Crystals of four elements: selection by net spin moment per atom

Which of 13 crystals of four elements has a net spin moment per atom of 0.585 μB, within 0.040 μB? The net spin moment per atom is calculated for one candidate at a time with PBE in GPAW 26.7.0. The calculations start from structures relaxed beforehand with PBEsol. Earlier calculations give the density of states near the Fermi level of every candidate, as set out in the following table.

```
candidate           DOS within 0.2 eV of the Fermi level (states/eV per atom)
Mn2CuAgSb2 (P-4m2)                                                       0.52
KYIrO4 (I4mm)                                                            0.69
ZrHfVO6 (P3m1)                                                           0.31
MnCo2NiB2 (Cm)                                                           1.00
FePb2TeSe2 (P3m1)                                                        0.79
MnCrAsP (P3m1)                                                           0.77
Ba2TaRuO6 (Fm-3m)                                                        0.34
Ti2Si3Sn2C3 (P3m1)                                                       0.54
Co2Ru2Si3Ge (Pm)                                                         0.61
VPb2SbO6 (Amm2)                                                          0.29
CsFe2SiAs (I4mm)                                                         0.76
Cr3PtTe3Se (P3m1)                                                        0.58
VGaGeC (P3m1)                                                            0.60
```

For crystals of four elements, earlier calculations indicate that the net spin moment per atom is mostly larger where the density of states near the Fermi level is higher. The selection of candidates follows this trend.

The search begins with VPb2SbO6, which gives 0.150 μB. The result falls short of the target. The next candidate is therefore Mn2CuAgSb2, whose density of states near the Fermi level is higher at 0.52 states/eV per atom, and it yields 0.000 μB. The value for Mn2CuAgSb2 departs from the target rather than approaching it, so the density of states near the Fermi level is only a partial guide. With the result below the target, FePb2TeSe2 follows, having a density of states near the Fermi level of 0.79 states/eV per atom, which is higher. Its result is 0.625 μB. The result falls within the tolerance of the target, so this is the crystal being sought.